### Tuning the strain normal to the plane of PbTiO3 (P4mm) by biaxial strain in the (001) plane

At which biaxial strain in the (001) plane does PbTiO3 (P4mm) have a strain normal to the plane of 2.0 %, within 0.2 %? This is determined with PBE calculations in VASP 6.6.1. Only the following settings are available for runs: -1, -0.5, +0.5 and +1 %.

Starting at −0.5 % gives 1.0 %.

The current value is too low, and a crystal that is stretched in a plane usually gets thinner across it. The search therefore moves to −1 %. The result there is 2.0 %. That meets the target within the tolerance. The search stops here after two runs.